The in-plane stress of Fe2CoNi (P4/mmm) is to be brought to -2.926 GPa, within 0.400 GPa, by a suitable choice of biaxial strain in the (001) plane. The calculations use PET-OMat-S in UPET. Runs are possible at -2, -1, +1 and +2 %, and not at any setting in between.

A first run is made at -1 %. It gives -1.732 GPa. Here the value is too high, and more stretching needs more tensile stress. This points to -2 % as the next setting, which yields -2.652 GPa. This is within the tolerance of the target, so the search ends after two runs.